Finding the isotropic strain that gives ZnCu2GeS4 (I-4) a target band gap

The question here is which isotropic strain brings the band gap of ZnCu2GeS4 (I-4) to 0.61 eV within 0.03 eV, and we address it with PBEsol in the unnamed plane-wave code. Because the runs could be performed only at 0, +1.43, +1.86, +2 and +5.57 %, the search for the wanted value is restricted to these settings.

A first calculation at +5.57 % gives 0.00 eV. With the first run at a limit of the range and its value too low, the search could move in one direction only. It turned next to +1.86 %, and the result was 0.38 eV.

The straight line through the two latest points crosses the target at about -0.39 %, and the nearest available setting, 0 %, yields 0.60 eV. The value is therefore acceptable, and the search concludes after three runs in total.